I was looking for one among 10 crystals of two elements with an effective hole mass of 0.91 mₑ, to within 0.03 mₑ. Each candidate was calculated in turn in FLEUR using LDA. The geometries came from an earlier relaxation with rev-vdW-DF2.

I started from the band gap values that earlier calculations had produced for the candidates:

\begin{tabular}{lr}
\hline
candidate & band gap (eV) \\
\hline
SnI2 (Pnma) & 1.736 \\
BN (Fmm2) & 3.244 \\
PbS (Cmcm) & 0.933 \\
PbO (P4/nmm) & 1.247 \\
Sn2S3 (Pnma) & 0.420 \\
MgCl2 (CdI2 type) & 5.087 \\
SnCl2 (Pnma) & 2.933 \\
MoS2 (P6\_3/mmc) & 0.795 \\
BN (R3m) & 3.907 \\
PbI2 (R-3m) & 2.047 \\
\hline
\end{tabular}

I relied on a trend seen in earlier results for crystals of two elements: a larger band gap mostly came with a larger effective hole mass.

The search began with PbS, for which I got 0.19 mₑ.

The result was below the target, so the next candidate needed a larger band gap. I chose PbI2 (2.047 eV), which gave 0.80 mₑ.

Since the value was too low, I went for BN (Fmm2), with a larger band gap of 3.244 eV. It came out at 0.90 mₑ.

With this crystal inside the tolerance, the search was complete after three runs.